The question is at which pressure the product of resistivity and mean free path of Cu (fcc) comes to 6.39 ×10⁻¹⁶ Ω m², within 0.01 ×10⁻¹⁶ Ω m². It was answered by calculations with PBEsol using VASP 6.6.1. The settings available for the runs are limited to 0, 3, 6, 9 and 12 GPa.

At 0 GPa, the first calculation yielded 6.54 ×10⁻¹⁶ Ω m². With the first run placed at the end of the range and its value found to be too high, the settings on one side were excluded. The calculation at 6 GPa followed and gave 6.39 ×10⁻¹⁶ Ω m². The target of 6.39 ×10⁻¹⁶ Ω m² was thus met within the tolerance, and no further runs were made.